**Which of the films that contain tellurium reaches the wanted electron affinity**

Task: among 15 films that contain tellurium, find one whose electron affinity is 3.820 eV, within 0.040 eV. The electron affinity comes from PBEsol calculations in VASP, done one at a time. The structures were relaxed with a different method, PBE, before these calculations.

The band gap of each candidate is known from earlier calculations:

| candidate | crystal structure | film | band gap (eV) |
|---|---|---|---|
| Cs2TeCl6(111) | Fm-3m | 12.5 Å | 2.8 |
| Zn4CdTe5(100) | I-4m2 | 8.9 Å | 1.5 |
| Na2Au2TeSe(010) | Amm2 | 9.3 Å | 2.0 |
| B2Te5(100) | I4/m | 8.0 Å | 0.9 |
| LiInTe2(110) | I-42d | 13.8 Å | 1.6 |
| As2Te3(100) | C2/m | 7.0 Å | 0.5 |
| Zn5TeS4(100) | I-4m2 | 7.9 Å | 1.3 |
| P2Te3(010) | Pnma | 3.8 Å | 1.2 |
| Sn3Te2(010) | P2_1/m | 4.0 Å | 0.3 |
| Zn3Te2S(100) | I-4m2 | 4.2 Å | 1.8 |
| ZnBe3Te2S2(11-20) | R3m | 9.6 Å | 1.7 |
| Cd2TeSe(11-20) | P3m1 | 6.8 Å | 1.6 |
| Al2TeC(11-20) | R3m | 9.2 Å | 0.4 |
| Sb4Te3Se3(110) | C2/m | 14.0 Å | 0.6 |
| Ge2SnTeSe2(11-20) | P3m1 | 8.3 Å | 0.8 |

For films that contain tellurium, earlier results show that the electron affinity is mostly smaller where the band gap is larger. This helps in choosing which candidate to try. The first calculation, for ZnBe3Te2S2(11-20), gives 3.701 eV. The result is below the target. A crystal with a smaller band gap is next, Zn4CdTe5(100) at 1.5 eV, and it gives 3.709 eV. Too low. The search moves to a smaller band gap and takes P2Te3(010) (1.2 eV). Its result is 3.851 eV. This crystal is the one that was looked for, and the search ends after three runs.